Goal: a band gap of 1.8 eV (tolerance 0.2 eV) among 9 crystals that contain silicon. Method: LAK in VASP, one candidate per run. The crystal structures were relaxed beforehand with HSE06. The candidates and their known mean atomic mass are as follows.

```
candidate  structure  mean atomic mass (u)
GaSiO3         P-31m                 29.16
BaSiF6          R-3m                 34.93
HfCd4SiO8       P2/m                 56.01
Si3Sn3N8          Pm                 39.46
Ag2SiSe3      Cmc2_1                 80.12
Cd4SiGeO8       P2/m                 48.45
Ti3SiO8         P3m1                 24.97
SiO2           I-42d                 20.03
SiPb6O8        F-43m                 93.29
```

For crystals that contain silicon, earlier results show that a higher mean atomic mass mostly goes with a smaller band gap, and I choose the next candidate on that basis. I started with Ag2SiSe3 and obtained 1.3 eV. Since the value falls short of the target, I took HfCd4SiO8, whose mean atomic mass is lower at 56.01 u. The result was 1.9 eV. This crystal is the one I was looking for.